# Finding the strain along [001] under uniaxial stress that gives Ba2LuCu3O6 (P4/mmm) a chosen volume per atom

For Ba2LuCu3O6 (P4/mmm), we search for the strain along [001] under uniaxial stress that brings the volume per atom to 14.66 Å³, accepting any result within 0.01 Å³. All runs use r2SCAN in VASP. Runs are available at 0, +0.8, +1.6 and +2.4 % and at no other settings.

We begin at 0 % and obtain 14.58 Å³.
The value obtained so far is too low. Since stretching a crystal usually gives it more volume, the next run uses +1.6 %, which gives 14.75 Å³.
A straight line through the last two runs reaches the target at about +0.75 %. The nearest available setting is +0.8 %, which gives 14.66 Å³.
The result is close enough to the target of 14.66 Å³, and no further runs are needed.